## Finding a crystal with a wanted formation energy among crystals of 5 elements

Here we look for a crystal with a formation energy of -0.5428 eV/atom, within 0.0900 eV/atom, among 15 crystals of 5 elements. One candidate at a time is calculated with PBEsol using the unnamed code.

From earlier calculations we already know the volume per atom of each candidate. The table lists them.

| candidate | structure | volume per atom (Å³) |
|---|---|---|
| Al2Ga4Sb2PN3 | Pm | 18.2 |
| ZnBe2CdTe3Se | Cm | 24.7 |
| HfTiTa2Nb2C6 | P3m1 | 11.0 |
| Al3Ga2InAs2P4 | P1 | 21.8 |
| In2CuAgTe2Se2 | C2 | 28.4 |
| SrHfTiSnO6 | Pmm2 | 13.2 |
| ScGaSiGeO7 | P1 | 11.3 |
| GaCd2AgSe3S | Cm | 25.3 |
| Zn3In3AsP2Te3 | Cm | 27.1 |
| Sr3ZrRuSnO9 | P3m1 | 13.1 |
| Ba2SrCaCu4Bi4 | C2/m | 27.3 |
| Zn3CdSiSnO8 | R3m | 11.2 |
| YScAlGaN4 | Cm | 11.4 |
| Al2GaInBN5 | R3m | 10.7 |
| Cd2SiGeAs3P | P1 | 23.6 |

Earlier results for crystals of 5 elements show that those with a larger volume per atom mostly have a higher formation energy. We can use this to guide the choice.

The first candidate is SrHfTiSnO6, and its formation energy comes out as -2.8698 eV/atom. That falls short, so the next candidate is In2CuAgTe2Se2, with a larger volume per atom of 28.4 Å³. Its result is -0.2872 eV/atom. A straight line through the last two results puts the target at a volume per atom of about 26.9 Å³. Among the crystals left, Zn3In3AsP2Te3 comes nearest (27.1 Å³), and it gives -0.2958 eV/atom. That is too high, so next is a crystal with a smaller volume per atom: GaCd2AgSe3S, at 25.3 Å³. It gives -0.5100 eV/atom. This crystal matches the target, which ends the search after four runs.